In this section, the share of As replaced by Sb was sought at which the lattice parameter b of GaIn3As4 (Pmm2) reached 8.8005 Å to within 0.0300 Å. The runs were made with PET-OMat-S+D3(BJ) in UPET. Calculations could be performed at 0, 12.5, 50, 75 and 100 %, and at these settings alone.

The value obtained in the first run, at 75 %, was 8.9552 Å. The value was too high. Since one run alone did not indicate the direction, a second one followed at 100 %, giving 9.1085 Å. A straight line through the two most recent runs met the target at roughly 50 %. Since 50 % was the nearest available setting, it was taken next. It gave 8.7918 Å. It fell within the tolerance, so the search stopped at this point.